### Searching among crystals of four elements for a target band gap

Out of 10 crystals of four elements, we wanted the one whose band gap is 1.2 eV, give or take 0.1 eV. Each candidate was calculated in turn with LDA, using GPAW. The structures were not relaxed with the same method. That step had been done with PBE beforehand. For each candidate, the mean atomic mass is already known, as listed below.

| candidate | structure | mean atomic mass (u) |
|---|---|---|
| La2LuAlO6 | P4/mmm | 57.58 |
| Li2TaNbO6 | R-3 | 38.37 |
| Ta3Cr2WC6 | P3 | 75.23 |
| Al5GaSbP5 | Cm | 40.11 |
| ZrSiGeS6 | P2 | 42.70 |
| CaLiAlF6 | P-31c | 20.89 |
| Al4Sb2AsP | Pmm2 | 57.17 |
| HfVNiSi2 | I-4m2 | 68.86 |
| Zr4HfTi3Si8 | Pm | 56.98 |
| TaCrCN | Pmm2 | 64.74 |

Earlier results for crystals of four elements show that those with a higher mean atomic mass mostly have a smaller band gap. That gives a sensible way to choose which candidate to try.

The search begins with Li2TaNbO6. Its band gap is 2.7 eV. The result is above the target. I therefore moved to a crystal with a higher mean atomic mass, namely ZrSiGeS6 (42.70 u), which gives 1.3 eV. This is close enough to the target of 1.2 eV, so the search ends here, after two runs.